The question here is at which biaxial strain in the plane normal to [111] the minimum direct gap of Ge (diamond) reaches 0.36 eV, within 0.01 eV. Calculations with r2SCAN in the unnamed code are used to answer it. Calculations can be run only at the following settings: -2.5, -2.08, -1.67, -1.25, -0.83 and 0 %.

We start at -2.08 %, which gives 0.54 eV. The value is above the target. With only one run it is not yet clear which direction lowers it, so the next run is at -0.83 %, which gives 0.45 eV.

The straight line through the last two points crosses the target at about +0.42 %. Running at 0 %, the closest available setting, gives 0.36 eV. With this result inside the tolerance, the search for 0.36 eV is complete after three runs.